# Tl3AsS3 (R3m): pressure needed for a given lattice parameter c

At which pressure does the lattice parameter c of Tl3AsS3 (R3m) reach 6.817 Å, within 0.020 Å? rSCAN calculations in VASP 6.6.1 answer this. The answer is limited to the computed settings, which are 0, 2, 4 and 6 GPa.

The search begins at 0 GPa with a result of 7.118 Å.

So far the value is too high. It is known that pressure usually shortens the lattice parameters. Accordingly 2 GPa is tried next and yields 6.928 Å.

The last two results, joined by a straight line, point to about 3.2 GPa. At 4 GPa, the nearest setting, the result is 6.816 Å.

The result lies within the tolerance, and the search stops here.